For Al2Ga2InAs5 (Cm), the strain along [010] under uniaxial stress is varied until the uniaxial stress comes to 1.0 GPa within 0.2 GPa. Method: PBEsol, program: CP2K 2026.2. No settings other than -2, -1, +1 and +2 % can be run.

Run 1, at +2 %: 1.9 GPa. The value so far is too high. Since more stretching needs more tensile stress, the next setting was taken on the side this indicates: −1 %, which gave −1.0 GPa. The linear estimate is about +1.1 %. Nearest setting: +1 %. Result: 1.0 GPa. This is within the tolerance, and the search ends.